## Which of the crystals of space group Cm has the wanted mean nearest-neighbour distance

The question is which of 12 crystals of space group Cm has a mean nearest-neighbour distance of 2.5525 Å, within 0.0200 Å. The mean nearest-neighbour distance is calculated with r2SCAN in VASP, one candidate at a time.

The following table lists the candidates with the mean atomic mass of each, taken as known.

\begin{tabular}{lr}
\hline
candidate & mean atomic mass (u) \\
\hline
Cd4HgTe2Se3 & 114 \\
MgCd2HgSe4 & 96 \\
IrTeSe & 133 \\
Sc3AlIn3N7 & 43 \\
In5AsP4 & 77 \\
Mg2ZnCdSe2S2 & 56 \\
Si4Ge3Sn2C & 58 \\
YSc4Ga2N7 & 36 \\
Sc2TiGeO7 & 29 \\
Nb5Se3S & 82 \\
CoPt6IrSi8 & 103 \\
Al4InSb5 & 83 \\
\hline
\end{tabular}

Earlier results for crystals of space group Cm show that those with a higher mean atomic mass mostly have a larger mean nearest-neighbour distance, and this guides the choice of candidates. The first candidate is CoPt6IrSi8, with a calculated mean nearest-neighbour distance of 2.3768 Å. To bring the result up, a crystal with a higher mean atomic mass is needed, and IrTeSe, with a mean atomic mass of 133 u, gives 2.5511 Å. This result lies within the tolerance, and the crystal is the one sought.